The question addressed here is what pressure gives Sc2Sb2Te3Se3 (Pm) a band gap of 0.377 eV, to within 0.009 eV. Each step is a calculation with rev-vdW-DF2, carried out in VASP. The available settings are limited to 0, 1, 2 and 4 GPa.

The first run, at 0 GPa, gives 0.400 eV. The first run used a setting at one end of the available range, and its value was too high. Only settings on one side therefore remain, and the next is 2 GPa, which gives 0.315 eV.

The last two runs, joined by a straight line, point to about 0.5 GPa. Taking the nearest available setting, 1 GPa, gives 0.353 eV. Neither 0 GPa nor 1 GPa gives a result within the tolerance, although 0.377 eV lies between them. Of the two, 0 GPa is nearer, with 0.400 eV. A linear estimate between the two results puts the target at about 0.5 GPa.